V4GaS8 (F-43m): which biaxial strain in the (001) plane gives an in-plane stress of −2.266 GPa, to within 0.200 GPa? Calculations with PET-OMAD-S in UPET 0.3.1 should answer this. Calculations are limited to the settings -1.5, -0.75, +0.75 and +1.5 %.

The first calculation, at +1.5 %, comes out at 1.897 GPa. As the value is too high and more stretching needs more tensile stress, the search moves to −0.75 %. This gives −1.020 GPa. From a linear estimate the target lies at about −1.71 %. The run at −1.5 %, as near as is available, gives −2.217 GPa. That meets the target of −2.266 GPa within tolerance. No further runs needed.